The aim is to find which of 10 crystals that contain barium has a formation energy of -0.4256 eV/atom to within 0.1000 eV/atom. Candidates are taken one at a time and calculated with PBEsol in GPAW.

For every candidate we already know the mean atomic mass, as listed below.

```
candidate,mean atomic mass (u)
BaCoPdAs2 (I-4m2),90.51
BaNaHfNbO6 (F-43m),52.77
KBaHfNbO6 (F-43m),54.38
Ba2ZrHfSe6 (P-3m1),101.82
BaS (rock salt),84.70
BaSi2 (Pnma),64.50
BaAu5 (P6/mmm),187.03
BaNbMnSb2 (I-4m2),105.74
Ba2NbVO6 (P4/mmm),51.45
BaHfS3 (P3m1),82.40
```

In crystals that contain barium, as earlier results show, the formation energy is mostly higher when the mean atomic mass is higher. This served as our guide in the search.

The search begins with BaHfS3. Its formation energy is -1.6269 eV/atom. The last result falls short, so we go to BaNbMnSb2, where the mean atomic mass is higher (105.74 u). The calculation gives -0.3468 eV/atom. This is the crystal we were looking for, so the search ends here.